The aim is to identify which of 10 crystals of space group I4mm has a band gap of 4.61 eV, within 0.20 eV. The band gap is calculated for one candidate at a time with PBEsol in VASP 6.6.1. Known values of the mean atomic mass for all candidates are given in the following table.

```
candidate  mean atomic mass (u)
SnTe                      123.2
KBr                        59.5
CdSe                       95.7
NiSi                       43.4
CaSe                       59.5
HCl                        18.2
AlN                        20.5
AlNi3                      50.8
Sn3Se                     108.8
SnP                        74.8
```

The choice of candidates is guided by earlier results for crystals of space group I4mm, in which a higher mean atomic mass mostly goes with a smaller band gap. The search begins with HCl, giving 5.08 eV. Since the value was above the target, AlN was tried next, with a higher mean atomic mass of 20.5 u. The result was 4.53 eV. This is within the tolerance of the target, so this crystal is the one sought, and the search was ended after two runs.